# Matching a prescribed minimum direct gap within crystals with the wurtzite structure

Among 8 crystals with the wurtzite structure, one with a minimum direct gap of 3.523 eV within 0.100 eV is sought. Candidates are calculated one after another using MS2 in VASP.

Already known for all candidates is the mean atomic mass, shown in the table below.

| candidate | mean atomic mass (u) |
|---|---|
| AlN | 20.49 |
| InP | 72.90 |
| BP | 20.89 |
| BeO | 12.51 |
| CdS | 72.23 |
| MgSe | 51.64 |
| CdTe | 120.00 |
| CdSe | 95.69 |

Earlier results for crystals with the wurtzite structure show that those with a higher mean atomic mass mostly have a smaller minimum direct gap. This trend guides the choice of candidates. The initial calculation, for CdS, yields 1.518 eV. This is too low, so a crystal with a lower mean atomic mass is taken next: MgSe, whose mean atomic mass is 51.64 u. It gives 3.391 eV. The value lies below the target. The search therefore moves to BP, with a lower mean atomic mass of 20.89 u, and obtains 3.457 eV. The calculation for BP gives 3.457 eV, which meets the target of 3.523 eV. The search required three runs.